Which of 14 crystals that contain cadmium has a band gap of 4.0 eV, within 0.1 eV? We calculate the band gap for one candidate at a time, with WC in GPAW 26.7.0. The mean atomic mass is available for all candidates:

```
candidate  structure  mean atomic mass (u)
Cd2HgF6        P-3m1                  59.9
CdSnSe2        P-4m2                  97.3
ZnCdSe2        P-4m2                  83.9
Cd6SeS5         P3m1                  76.1
Ba3CdO4         Amm2                  73.5
CdPbS2          R-3m                  95.9
CdCl2         rutile                  61.1
ZnCd2SeS2      I-4m2                  72.2
CdZnS2          P3m1                  60.5
MgCd2S3         P3m1                  57.6
In2CdTe4         I-4                 121.8
Cd2TeSe         P3m1                 107.8
SrCdF4        P4/mmm                  46.0
CdSnSb2        I-42d                 118.7
```

The choice is guided by earlier results for crystals that contain cadmium: there, a higher mean atomic mass mostly means a smaller band gap. The first calculation, for Cd2HgF6, gives 1.9 eV. The result is below the target, so the next candidate has a lower mean atomic mass. SrCdF4, at 46.0 u, gives 4.0 eV. With the target, 4.0 eV, met, this is the crystal sought. The search ends after two runs.